Suppose we want the density of MgSnO2 (P4mm) to be 4.36 g/cm³, within 0.07 g/cm³. At which pressure does this happen? We find out through calculations with r2SCAN+D3(BJ), run in GPAW. Only 0, 2, 4, 6 and 8 GPa are available as settings for the runs, and any answer must be chosen from among them.

At 6 GPa, the starting point of the search, the result is 4.98 g/cm³. With a value that is too high, we can use what physics tells us to pick the next setting. In this case pressure raises the density, which points toward 2 GPa, and that setting gives 4.55 g/cm³. The last two runs define a straight line that crosses the target at around 0.2 GPa. At 0 GPa, the closest setting to that, the result is 4.22 g/cm³. Since 0 GPa and 2 GPa are neighbours and the target 4.36 g/cm³ lies between their results, there is nothing left to try, and neither result is close enough. The best we can offer is 0 GPa, with 4.22 g/cm³. A straight line through the two results reaches the target at roughly 0.8 GPa.